**Looking through films with (11-20) faces for a given electron affinity**

I am looking for a crystal among 9 films with (11-20) faces whose electron affinity is 3.5 eV, within 0.1 eV. Each candidate is calculated in turn with HSE06 in the unnamed code.

The following table shows the band gap of the candidates, as obtained in earlier calculations.

| candidate | crystal structure | film | band gap (eV) |
|---|---|---|---|
| La2MgHfO6(11-20) | R-3 | 8.6 Å | 4.997 |
| Sr2ScBiO6(11-20) | R-3 | 5.8 Å | 3.002 |
| ZnInAsTe(11-20) | R3m | 8.6 Å | 1.764 |
| CdSnO3(11-20) | R3c | 5.5 Å | 2.377 |
| GaCdSbSe(11-20) | R3m | 15.1 Å | 1.485 |
| Zn4CdTeSe4(11-20) | R3m | 6.1 Å | 2.625 |
| ZrZnN2(11-20) | P3m1 | 8.2 Å | 3.208 |
| ZnAl4As4Se(11-20) | R3m | 6.0 Å | 1.040 |
| Zn2BeTeSe2(11-20) | P3m1 | 6.0 Å | 2.707 |

For films with (11-20) faces, earlier results suggest that a larger band gap mostly goes with a smaller electron affinity, and the choice of candidates follows this.

I start with ZnInAsTe(11-20), which gives 3.8 eV. Since the value is too high, a larger band gap is needed. CdSnO3(11-20) has 2.377 eV and gives 4.7 eV. The result for CdSnO3(11-20) goes against the guide, so band gap cannot be the only factor. The search continues from here. Since the value is too high, a larger band gap is needed. ZrZnN2(11-20) has 3.208 eV and gives 1.6 eV. The last two results, on a straight line, call for a band gap near 2.699 eV. Zn2BeTeSe2(11-20) comes closest with 2.707 eV and gives 3.5 eV. The search is complete after four runs, since this crystal is the one that was looked for.